# Worked solution: matching the density of Ti9Nb (P-6m2) by choice of strain along [0001] under uniaxial stress

Problem: at which strain along [0001] under uniaxial stress does the density of Ti9Nb (P-6m2) reach 4.93 g/cm³, within 0.01 g/cm³? I answer this with r2SCAN calculations in VASP. For the calculations, I am limited to -3, -1.5, 0, +1.5 and +3 %.

My first calculation is at 0 %, and the result is 4.99 g/cm³. So far the value is too high. From physics, stretching a crystal usually lowers its density. I therefore continue with +3 %, and the result is 4.93 g/cm³. This is within the tolerance, so the search ends here after two runs.